In this exercise we search among 14 crystals of space group P-3m1 for one whose band gap is 0.85 eV within 0.20 eV. Each candidate is calculated in turn with PBE in GPAW. We start from structures that had already been relaxed with PBEsol. For each candidate we already know the mean atomic mass, as shown in the following table.

| candidate | mean atomic mass (u) |
|---|---|
| Y2O3 | 45.16 |
| SrCd2As2 | 92.46 |
| InAu3Sn4 | 147.57 |
| ScInCu2O4 | 43.86 |
| Rb4VGaF12 | 38.36 |
| Al2InPt | 90.97 |
| Ti2VFe3 | 52.37 |
| Cs2ZrF6 | 52.34 |
| Mg2ZnO3 | 27.00 |
| CdAuSn2 | 136.70 |
| ScAl3O6 | 22.19 |
| CuPdSn2 | 101.85 |
| LaScIn2O6 | 50.95 |
| NbPb2SbTe6 | 139.47 |

Earlier results for crystals of space group P-3m1 show that mean atomic mass and band gap mostly move in opposite directions, so that a higher mean atomic mass tends to go with a smaller value of band gap. We use this to guide the choice among the candidates. The search opens with Rb4VGaF12, whose band gap is 1.15 eV. Since the result is too high, we choose ScInCu2O4, whose mean atomic mass of 43.86 u is higher. The calculation gives 0.79 eV. This is the crystal we were looking for, and it took two runs to find it.